## Dependence of the volume per atom of Ba2ZrTiO6 (P4/mmm) on the strain along [001] under uniaxial stress and choice of a working point

At which strain along [001] under uniaxial stress does the volume per atom of Ba2ZrTiO6 (P4/mmm) reach 13.49 Å³, within 0.01 Å³? This is answered by calculations with LDA in Quantum ESPRESSO. Calculations are available only at the following settings: 0, +1.5, +3 and +4.5 %.

A first calculation at +1.5 % returns 13.45 Å³. The present result is too low, and stretching a crystal usually gives it more volume. This points to +4.5 % as the next setting. There the value comes out at 13.61 Å³. Since the results at +1.5 % and +4.5 % bracket the target, +3 % is chosen in between and yields 13.52 Å³. No available setting meets the target. The neighbouring settings +1.5 % and +3 % give results on either side of 13.49 Å³, yet both fall outside the tolerance. Of the two, +3 % comes closest at 13.52 Å³, and linear interpolation places the target at about +2.4 %.

To close the protocol, the runs are listed below in the same order in which they were made.

<table>
<tr><th>strain (%)</th><th>volume per atom (Å³)</th></tr>
<tr><td>1.5</td><td>13.45</td></tr>
<tr><td>4.5</td><td>13.61</td></tr>
<tr><td>3</td><td>13.52</td></tr>
</table>